We seek the share of Ba replaced by Ca for which the calculated lattice parameter c of Ba3SrNb2O9 (P-3m1) equals 7.57 Å within 0.03 Å. All runs use r2SCAN+D3(BJ) in the unnamed plane-wave code. Only the settings 0, 33.3, 66.7 and 100 % can be computed.

The first run, at 33.3 %, gives 7.68 Å. The target is lower than this. A second run, at 100 %, is needed to see in which direction to proceed, and it gives 8.08 Å. From a linear estimate based on the last two runs, the target should be reached at roughly 15 %. The nearest available setting is 0 %, so the next run is made there. It gives 7.58 Å. This is within the tolerance, so the search ends.

In order of execution, the runs described above are as follows.

```
share replaced (%),c (Å)
33.3,7.68
100,8.08
0,7.58
```